Sought: the strain along [010] under uniaxial stress that gives Al2Ga2SbAs3 (Amm2) a volume per atom of 24.135 Å³, within 0.010 Å³. All runs were made with PBEsol in the unnamed code. No settings other than -0.75, 0, +0.75 and +1.5 % were considered in the calculations.

First, a run at 0 % is performed, giving 24.234 Å³. The next run used -0.75 %, which gave 24.142 Å³. This setting was chosen on the side indicated by physics, since stretching a crystal usually gives it more volume and the preceding value was too high. The target 24.135 Å³ is thereby reached within the tolerance, and no further runs were made.